# The mean nearest-neighbour distance of TiTa5C6 (C2/m) as a function of biaxial strain in the (001) plane

I looked for the biaxial strain in the (001) plane at which TiTa5C6 (C2/m) has a mean nearest-neighbour distance of 2.1822 Å, allowing 0.0030 Å either way, and used r2SCAN in VASP 6.6.1 for every run. The available settings are -3, -1.5, 0, +1.5 and +3 %. No runs are possible between or beyond these values.

I began with a run at +3 % and got 2.2442 Å. The value so far is too high. Since stretching a crystal usually moves its atoms apart, I moved to 0 %, which gave 2.2122 Å.

A linear estimate from the last two runs points to about -2.8 %. I used -3 %, the closest available setting, and it gave 2.1822 Å. Since this lies within the tolerance, no further runs were needed. The search took three runs in total.